Locating the share of P replaced by Sb at which LiZnP (half-Heusler) attains a given Poisson's ratio

We sought the share of P replaced by Sb at which the Poisson's ratio of LiZnP (half-Heusler) reaches 0.2279 to within 0.0009, using PBEsol calculations in SIESTA. Runs are available at 0, 25, 50, 75 and 100 % and at no other settings.

The first calculation, at 0 %, gave 0.1993.
An extreme setting was used for the first run, and its value fell short of the target. The remaining candidates therefore all lay to one side of it. Moving to 50 % gave 0.2307.
The target is enclosed by the results at 0 % and 50 %. The intermediate setting 25 % was therefore calculated and returned 0.2260.
Although the target of 0.2279 is bracketed by the results for 25 % and 50 %, two neighbouring settings, neither lies within the tolerance, so the search stops without a match. The closest result is 0.2260, obtained with 25 %. Interpolating linearly, the target would be reached at roughly 35 %.